## Biaxial strain in the (0001) plane and the density of LaSb5O12 (R-3m)

At which biaxial strain in the (0001) plane does the density of LaSb5O12 (R-3m) reach 6.109 g/cm³, within 0.006 g/cm³? PBEsol calculations in VASP answer this. The answer is limited to the computed settings, which are 0, +0.5, +1 and +1.5 %.

A first calculation at 0 % yields 6.147 g/cm³. The last result is too high. As stretching a crystal usually lowers its density, the next candidate is +1 %, whose run gives 6.065 g/cm³. A straight line through the last two runs reaches the target at about +0.46 %. The nearest available setting, +0.5 %, gives 6.106 g/cm³. With 6.106 g/cm³ at +0.5 %, the result is within tolerance, and the search ends after three runs.